## Locating a desired minimum direct gap among crystals of space group Fd-3m that contain oxygen

To find a crystal with a minimum direct gap of 5.51 eV (tolerance 0.09 eV) among 11 crystals of space group Fd-3m that contain oxygen, we calculated candidates individually with LAK in VASP. Known values of the mean atomic mass for all candidates are given in the following table.

<table>
<tr><th>candidate</th><th>mean atomic mass (u)</th></tr>
<tr><td>GeO2</td><td>34.9</td></tr>
<tr><td>LiTaO3</td><td>47.2</td></tr>
<tr><td>KTaO3</td><td>53.6</td></tr>
<tr><td>NaTaO3</td><td>50.4</td></tr>
<tr><td>TiO2</td><td>26.6</td></tr>
<tr><td>TaTlO3</td><td>86.7</td></tr>
<tr><td>CsAlO2</td><td>48.0</td></tr>
<tr><td>Sn2Bi2O7</td><td>69.8</td></tr>
<tr><td>Ti2Bi2O7</td><td>56.9</td></tr>
<tr><td>RbAlO2</td><td>36.1</td></tr>
<tr><td>SiO2</td><td>20.0</td></tr>
</table>

Guided by earlier results for crystals of space group Fd-3m that contain oxygen, candidates were chosen on the basis that a higher mean atomic mass mostly goes with a smaller minimum direct gap among them.

With Ti2Bi2O7 as the first candidate, the minimum direct gap is 3.22 eV. The result falls short of the target. Moving to a lower mean atomic mass, we calculated SiO2 (20.0 u) and obtained 5.58 eV. The search among crystals stopped here, with the sought crystal identified after two runs.